### InAuCl4 (C2/m): finding the right pressure for a target lattice parameter c

Goal for InAuCl4 (C2/m): find the pressure at which its lattice parameter c reaches 6.845 Å, within 0.010 Å. We calculate this with PET-OMat-S+D3(BJ) in UPET 0.3.1. The available settings are limited to 0, 0.5, 1 and 2 GPa, and the answer must be sought among these.

First run at 0 GPa: 7.131 Å. The value so far is too high. Since pressure usually shortens the lattice parameters, the next run uses 0.5 GPa, which gives 7.024 Å. Drawing a straight line through the last two points puts the target near 1.34 GPa. So next is 1 GPa: 6.951 Å. A straight line through the last two runs hits the target at about 1.73 GPa. The nearest available setting is 2 GPa, which gives 6.847 Å. Close enough to 6.845 Å, so we're done.